**Finding a target band gap among crystals that contain selenium**

We search 11 crystals that contain selenium for a band gap of 1.028 eV, within 0.100 eV, running GLLB-SC in GPAW on a single candidate at each step. All calculations use structures relaxed beforehand with PBEsol.

The mean atomic mass of each candidate is already known and appears in the table below.

| candidate | structure | mean atomic mass (u) |
|---|---|---|
| MgSe | wurtzite | 52 |
| Be4TeSe3 | P-43m | 50 |
| HgPb4SeS4 | Cm | 124 |
| Cd4SeS3 | P-43m | 78 |
| MgPbSe2 | R-3m | 97 |
| MgCd2HgSe4 | Cm | 96 |
| Cd6TeSe4S | Cm | 96 |
| Al2GaInSe6 | Pm | 71 |
| CdHgSnSe4 | I-4 | 107 |
| Zn4Be2TeSe3S2 | Cm | 59 |
| BeSe | zinc blende | 44 |

Earlier results for crystals that contain selenium show that those with a higher mean atomic mass mostly have a smaller band gap. This guides the choice of the next candidate. The first candidate is Zn4Be2TeSe3S2, with a band gap of 2.500 eV. Since the value is too high, the next choice is MgCd2HgSe4, with a higher mean atomic mass of 96 u. The calculation returns 1.541 eV. A straight line through the last two results puts the target at a mean atomic mass of about 116 u. Of the remaining candidates, HgPb4SeS4 comes nearest (124 u) and gives 1.052 eV. This crystal matches the target of 1.028 eV, so no further candidate is needed.